For AlGaIn2N4 (Pm), the strain along [001] under uniaxial stress is adjusted until the calculated uniaxial stress lies within 0.40 GPa of -1.73 GPa. All runs use PBEsol in VASP. The set of permitted settings is restricted to -2, -1, +1 and +2 %.

At -2 % the calculation yields -3.95 GPa. It is known that more stretching needs more tensile stress. With the present value too low, the next run uses -1 % and gives -1.98 GPa. The tolerance is met, and no further runs are needed. The search took two runs.